# Finding the biaxial strain in the (001) plane that gives GaAlN2 (P4/mmm) a chosen in-plane stress

Calculations in SIESTA with PBEsol+D3 are used here. They should find the biaxial strain in the (001) plane at which GaAlN2 (P4/mmm) reaches an in-plane stress of 5.507 GPa, within 1.000 GPa. We may pick from -2.4, -1.2, +1.2 and +2.4 %. No other setting can be run.

The search begins at +2.4 %, with a result of 9.330 GPa.
We know that more stretching needs more tensile stress. The current value is too high. This points to +1.2 % as the next setting. The result is 5.046 GPa.
This is within the tolerance. The search ends.
Exactly 5.507 GPa lies at about +1.33 %, interpolated between runs.